This search looks for the thickness of a hydrogen-capped film with (111) faces that brings the minimum direct gap of Ge (diamond) to 0.459 eV, with a tolerance of 0.020 eV, using PBEsol calculations run in GPAW 26.7.0. We were able to run the calculations at 6.6, 9.8, 13.1 and 16.4 Å, and at no other settings.

The first run, at 16.4 Å, gives 0.272 eV. With the first run at the extreme setting and its value too low, there is no room to move outward. The search proceeds with 13.1 Å and obtains 0.340 eV.

The direction was right and the step too short. A run further on, at 6.6 Å, gives 0.683 eV. The target is enclosed by the runs at 6.6 Å and 13.1 Å. A run at 9.8 Å, between these two, yields 0.449 eV. Since this matches the target of 0.459 eV within the tolerance, no further runs are needed.